To find the pressure that brings the mean nearest-neighbour distance of Ta3NbSi4 (Pmmm) to 2.52 Å (within 0.01 Å), a series of r2SCAN calculations was run in the unnamed code. Runs are available only at 0, 5, 10 and 20 GPa.

Starting at 0 GPa yields 2.59 Å. The value so far is too high. Since pressure usually brings the atoms closer together, the next run moves to 5 GPa, which gives 2.57 Å.

From the last two points, a linear estimate places the target at about 17.5 GPa. The run at 20 GPa, the closest setting, returns 2.52 Å. That is within tolerance of the target, so the search stops here.